Among 10 crystals that contain oxygen, one with a band gap of 3.7 eV (tolerance 0.2 eV) is wanted. Candidates are calculated singly with PBE+D3(BJ) in CP2K. The crystal structures were relaxed beforehand with PBE. For all candidates, the mean atomic mass is known in advance:

| candidate | mean atomic mass (u) |
|---|---|
| CdHgO2 (P4/mmm) | 86.2 |
| ZnCdO2 (R3m) | 52.4 |
| Zn2CuO3 (P6_3mc) | 40.4 |
| MgCdSn2O6 (R3) | 47.0 |
| Al2CdGeO6 (R3) | 33.5 |
| Sr2GaAgO4 (P4/mmm) | 52.1 |
| Si3GeO8 (Pmmm) | 23.7 |
| SiO2 (P3_221) | 20.0 |
| CdO (rock salt) | 64.2 |
| LaLuAl2O6 (Pmma) | 46.4 |

Earlier results for crystals that contain oxygen show that those with a higher mean atomic mass mostly have a smaller band gap. This guides the choice of the next candidate. We start with Sr2GaAgO4. Its band gap comes out as 1.4 eV. That is too low, so a crystal with a lower mean atomic mass comes next: Al2CdGeO6, with a mean atomic mass of 33.5 u. It gives 2.5 eV. The value falls short. Si3GeO8, with a lower mean atomic mass of 23.7 u, is tried next and gives 3.6 eV. This crystal meets the target of 3.7 eV within tolerance, so the search stops.